Finding a given maximum zone-centre phonon frequency without LO shift among crystals that contain aluminium

Calculations with PBEsol in VASP 6.6.1 are used, one candidate at a time, to find which of 11 crystals that contain aluminium reaches a maximum zone-centre phonon frequency without LO shift of 357.0 cm⁻¹, allowing 20.0 cm⁻¹.

The following table gives, for each candidate, the bulk modulus obtained in earlier calculations.

```
candidate,structure,bulk modulus (GPa)
AlBAs2,R3m,90
Al5CuRuW,P4/mmm,164
Y2ScAlO6,P4/mmm,192
Sc2Al3InN6,P-3m1,227
Li2AlRu,F-43m,90
ScAlAs2,P3m1,63
AlGa3SbP3,R3m,74
Mn2ZnAl,P4/mmm,133
Mg2AlAgTe4,I-42m,42
Al2GaInSb4,Pmm2,51
AlGa3Sb4,P-43m,53
```

For crystals that contain aluminium, earlier calculations indicate that where the bulk modulus is higher, the maximum zone-centre phonon frequency without LO shift is mostly higher as well. This trend steers the search.

First to be calculated is AlBAs2, which comes out at 631.0 cm⁻¹. As the result is too high, the search moves to a lower bulk modulus and takes Mg2AlAgTe4 (42 GPa), which comes out at 304.1 cm⁻¹. By a linear estimate from the last two results, the target corresponds to a bulk modulus near 50 GPa. The closest remaining candidate is Al2GaInSb4 (51 GPa), which yields 315.7 cm⁻¹. The value is too low, which points to a higher bulk modulus. The next choice, ScAlAs2 at 63 GPa, yields 324.7 cm⁻¹. That is too low, so a crystal with a higher bulk modulus is chosen next: AlGa3SbP3, whose bulk modulus is 74 GPa. It gives 402.6 cm⁻¹. The search ends here without a match. Taken together, the results so far and the rule that guided the search place the bulk modulus of the wanted crystal between 63 GPa and 74 GPa, yet none of the untried candidates falls in that range. The closest value found was that of ScAlAs2, at 324.7 cm⁻¹.